**Finding the strain along [11-20] under uniaxial stress that gives SiGe (P-6m2) a chosen maximum zone-centre phonon frequency without LO shift**

At which strain along [11-20] under uniaxial stress does the maximum zone-centre phonon frequency without LO shift of SiGe (P-6m2) come to 473.42 cm⁻¹, within 0.60 cm⁻¹? We determine this with PBE in the unnamed plane-wave code. Calculations are possible at -1.6, -0.8, 0, +0.8 and +1.6 % and at no intermediate or further settings.

We start at 0 % and obtain 468.74 cm⁻¹. The result falls short of the target, but one run alone does not indicate the direction. A second run at -1.6 % gives 475.62 cm⁻¹. A straight line through the last two runs reaches the target at about -1.09 %. The nearest available setting is -0.8 %, and it gives 473.65 cm⁻¹. With this value inside the tolerance, no further run is needed.